## Which of the films with (100) faces has the desired electron affinity?

The task is to find, among 10 films with (100) faces, one whose electron affinity equals 4.527 eV to within 0.100 eV. Candidates are calculated one after another with PBEsol, using GPAW. Earlier calculations provide the mean nearest-neighbour distance of each candidate, as listed below.

```
candidate        crystal structure    film  mean nearest-neighbour distance (Å)
NaLiGa2Te4(100)                I-4  10.1 Å                               2.6472
SnSiO4(100)                    I-4   7.9 Å                               1.6899
Al6SbAs2P3(100)                 C2  12.0 Å                               2.3989
Al3AsP2(100)                  Imm2   5.9 Å                               2.3632
YClO(100)                   P4/nmm   5.8 Å                               2.3813
GaInSe2(100)                Pmn2_1   4.0 Å                               2.5391
TiSiO4(100)                   Cmmm   9.4 Å                               1.7849
SiO2(100)                   rutile  14.7 Å                               1.7566
Al5As3P2(100)                 Imm2   7.9 Å                               2.3747
Li3ICl2(100)                I4/mmm   3.9 Å                               2.4458
```

Previous results for films with (100) faces reveal that the mean nearest-neighbour distance and the electron affinity tend to move in opposite directions, those with a larger mean nearest-neighbour distance mostly having a smaller electron affinity. This helps to narrow the search. The search starts with SnSiO4(100), which gives 5.375 eV. Too high, then. Moving to a larger mean nearest-neighbour distance leads to TiSiO4(100) (1.7849 Å), for which the calculation returns 6.777 eV. The outcome for TiSiO4(100) runs against the rule of thumb and takes the value away from the target. Other factors besides the mean nearest-neighbour distance must play a part, and the search continues. Since the value is too high, the next candidate should have a larger mean nearest-neighbour distance. Al3AsP2(100), with 2.3632 Å, gives 5.224 eV. A linear estimate from the last two results gives a mean nearest-neighbour distance of about 2.6227 Å. NaLiGa2Te4(100) is nearest among those left. Its mean nearest-neighbour distance is 2.6472 Å, and it gives 3.713 eV. The target should lie near a mean nearest-neighbour distance of 2.4942 Å, by a straight line through the last two results. GaInSe2(100) has 2.5391 Å, the nearest value left. The calculation gives 4.519 eV. The result identifies this crystal as the one sought, which concludes the search.